This memo tracks a search through 9 sheets that contain sulfur for an energy above the bulk of 0.339 J/m², within 0.007 J/m². Each candidate is run separately with r2SCAN+D3(BJ) in VASP 6.6.1.

The mean nearest-neighbour distance for each candidate is already known from earlier calculations:

\begin{tabular}{lrr}
\hline
candidate & form & mean nearest-neighbour distance (Å) \\
\hline
Mo4Te2SeS5 & single layer & 2.4603 \\
ReWMo2S8 & 2 layers & 2.3920 \\
ReMoSeS3 & single layer & 2.4040 \\
Sn2SeS3 & single layer & 2.5922 \\
PtSnSe2S2 & single layer & 2.4646 \\
Sn2Se3S & single layer & 2.6412 \\
TaTeS & single layer & 2.5787 \\
MoS2 & 3 layers & 2.4011 \\
Hf2Se3S & 2 layers & 2.6101 \\
\hline
\end{tabular}

The choice is guided by earlier results for sheets that contain sulfur, where a larger mean nearest-neighbour distance usually came with a lower energy above the bulk. First up is Sn2Se3S, with an energy above the bulk of 0.289 J/m². We fell short, so the next pick has a smaller mean nearest-neighbour distance. That is TaTeS, with 2.5787 Å, giving 0.454 J/m². A linear estimate from the last two points lands at about 2.6223 Å for mean nearest-neighbour distance. The closest remaining candidate is Hf2Se3S (2.6101 Å), which gives 0.341 J/m². This is the crystal we were looking for, so the search stops after three runs.